Na3P (P6_3/mmc): setting the surface energy by thickness of a film with (10-10) faces

We want to know at what thickness of a film with (10-10) faces the surface energy of Na3P (P6_3/mmc) comes to 0.74 J/m², give or take 0.02 J/m². To find out, we run PBEsol in GPAW. The available settings are 4.3, 8.5, 12.8 and 17.1 Å. Nothing in between can be computed.

At 12.8 Å, our first calculation gives 0.81 J/m². That is too high. One run does not tell us which way to go, so we make a second run at 4.3 Å, which gives 0.48 J/m².

The target lies between the results at 4.3 Å and 12.8 Å, so we try 8.5 Å, which lies in between. It gives 0.75 J/m². This is within the tolerance of the target, so the search stops here.